The Drude plasma energy of AlNi (CsCl type) as a function of pressure

At which pressure does the Drude plasma energy of AlNi (CsCl type) reach 7.38 eV, within 0.01 eV? We answered this with calculations using WC in FLEUR. Before the calculations, the structures were relaxed with a different method, PBEsol. Calculations are available only at 0, 1.5, 3 and 6 GPa, so the answer is limited to these settings.

The search began at 0 GPa, where the value is 7.26 eV.
With the first run at an extreme setting giving too low a value, there was only one way to go, and 3 GPa was run next, giving 7.32 eV.
A straight line through the last two runs reaches the target at about 6.0 GPa. The nearest available setting is 6 GPa, which gives 7.38 eV.
With 7.38 eV at 6 GPa, the target of 7.38 eV is met, and the search ends after three runs.